# Finding the biaxial strain in the (10-10) plane that gives Si9Ge5 (R3m) a chosen strain normal to the plane

Our target is a strain normal to the plane of 0.56 % for Si9Ge5 (R3m), within 0.06 %. We vary the biaxial strain in the (10-10) plane and calculate each setting with PET-MAD-S 1.6 in UPET. We restrict the search to -1, -0.5, +0.5 and +1 %, since these are the only settings at which a run is possible.

At +0.5 %, our first run yields −0.31 %. The value so far is too low. Since a crystal that is stretched in a plane usually gets thinner across it, we move to −0.5 %, which gives 0.28 %. The last two runs, joined by a straight line, put the target at about −0.97 %. We take −1 % as the nearest setting and find 0.59 %. The result matches 0.56 % within the tolerance, which ends the search.

We now collect the runs above in one table, keeping the order in which they ran.

```
strain (%),normal strain (%)
0.5,-0.31
-0.5,0.28
-1,0.59
```